Question: at which share of Hg replaced by Cd does the lattice parameter a of MgHg2Te3 (I-4m2) reach 4.5851 Å, within 0.0007 Å? Calculations with PBE+D3 in SIESTA answer it. Runs can be made only at 0, 25, 50, 75 and 100 %. Settings in between cannot be run.

Start at 75 %. Result: 4.5933 Å. A second run is needed to find the direction, since the value is too high. At 25 % it gives 4.5848 Å. This meets the target: 25 %, with 4.5848 Å. It took two runs. Interpolation between the runs puts exactly 4.5851 Å at about 26.8 %.